We ask at which biaxial strain in the (0001) plane the density of SiPbC2 (P3m1) reaches 7.90 g/cm³, within 0.02 g/cm³. PBE calculations in VASP 6.6.1 answer this. Calculations are available only at -3, -2, -1 and 0 %.

A first run at 0 % yields 7.50 g/cm³. So far the value is too low. The next setting is −2 %, chosen because stretching a crystal usually lowers its density. It gives 7.77 g/cm³. The last two runs suggest, by a straight line, about −3.0 %. The closest setting we can use is −3 %. It yields 7.91 g/cm³. The result lies within the tolerance. The search ends after three runs.

Below, the runs appear in the order in which they were carried out.

| strain (%) | density (g/cm³) |
|---|---|
| 0 | 7.50 |
| −2 | 7.77 |
| −3 | 7.91 |